We screen 14 crystals of space group Cmc2_1 for a band gap of 0.852 eV, allowing 0.200 eV, with sequential r2SCAN+rVV10 calculations in VASP. The geometries stem from an earlier relaxation at the r2SCAN level. The following table gives the known mean atomic mass of each candidate.

```
candidate	mean atomic mass (u)
MgCd3O4	53.19
ZrTi3Si4	43.40
LaTaO4	63.98
MoP2	52.63
Al2InN3	35.13
Pd2As	95.92
Al2O3	20.39
MgZnCd2O4	47.31
Ga3AsN2	52.02
GeSnTe4	116.96
ScIn2N3	52.77
HfGeTe4	126.92
ZrGeTe4	112.38
MgZn3O4	35.56
```

The choice of candidates follows a trend seen in earlier results for crystals of space group Cmc2_1. In these, a higher mean atomic mass usually comes with a smaller band gap.

The search begins with MgZn3O4, which yields 1.776 eV. Since the result is too high, the next candidate has a higher mean atomic mass. MgCd3O4 (53.19 u) gives 0.811 eV. This crystal fulfils the criterion, which concludes the search.